## Target density within crystals that contain phosphorus

The question is which of 13 crystals that contain phosphorus has a density of 9.731 g/cm³, within 0.300 g/cm³. The density is calculated for one candidate at a time with PBE in SIESTA 5.4.2.

The mean atomic mass of each candidate is already known. The table lists it.

| candidate | mean atomic mass (u) |
|---|---|
| AlGa2SbP2 (P3m1) | 58 |
| Ta2Nb3P5 (P-6m2) | 80 |
| LiCuPO4 (R-3) | 24 |
| Al5In3Sb4P2N2 (Cm) | 66 |
| Ga4AsP3 (R3m) | 56 |
| Al2P3 (C2/m) | 29 |
| MgCuPBr (P4/mmm) | 50 |
| Au4Pb2SbP3 (Cm) | 142 |
| Ta2Nb2AsP3 (Cm) | 89 |
| Ga3InP4 (Pm) | 56 |
| GaInAsP (P3m1) | 73 |
| Zn2InPO2 (I4/mmm) | 51 |
| SrMg2P2 (P-3m1) | 40 |

This search draws on earlier results for crystals that contain phosphorus. In those, the density was mostly higher when the mean atomic mass was higher. The next candidate is chosen accordingly.

The first candidate is GaInAsP. Its density comes out as 4.723 g/cm³. The result falls short. Next comes Ta2Nb2AsP3, with a higher mean atomic mass of 89 u. The calculation gives 9.030 g/cm³. A result that is too low calls for a higher mean atomic mass. The candidate Au4Pb2SbP3 has 142 u. It yields 9.771 g/cm³. This is the crystal sought. The search stops after three runs.